**MgZnSi2N4 (Pc): strain along [010] under uniaxial stress required for a target minimum direct gap**

Question: at which strain along [010] under uniaxial stress does the minimum direct gap of MgZnSi2N4 (Pc) reach 5.49 eV, within 0.02 eV? Answered by calculations with HSE06 in VASP. Before these calculations, each structure was relaxed with PBEsol. Available settings for the runs: -1.2, 0, +1.2 and +2.4 %. No other values can be run.

At +2.4 % the first run gives 5.34 eV. The starting setting was the end of the available range, and its value was too low. The search can move in one direction only. Next: +1.2 %, giving 5.44 eV. Right direction, too short a step. Run at 0 %: 5.52 eV. Between 0 % and +1.2 % there is no further setting, and the target 5.49 eV lies between their results without either being within tolerance. Nearest result: 5.52 eV, from 0 %. Estimated crossing by straight line: about +0.4 %.